Setting the lattice parameter c of Hf3Nb2N5 (R-3m) by pressure

At what pressure does the lattice parameter c of Hf3Nb2N5 (R-3m) reach 38.2071 Å, within 0.0200 Å? Calculations with LDA in SIESTA answer this. Only 0, 3, 6 and 12 GPa are open to calculation.

The first setting tried is 0 GPa. It yields 38.4422 Å. So far the result is too high. We know that pressure usually shortens the lattice parameters. That points to 3 GPa, which gives 38.3330 Å. A straight line through the last two results points to 6.5 GPa. The nearest setting we can use is 6 GPa. It gives 38.2171 Å. This is within the tolerance. The search ends.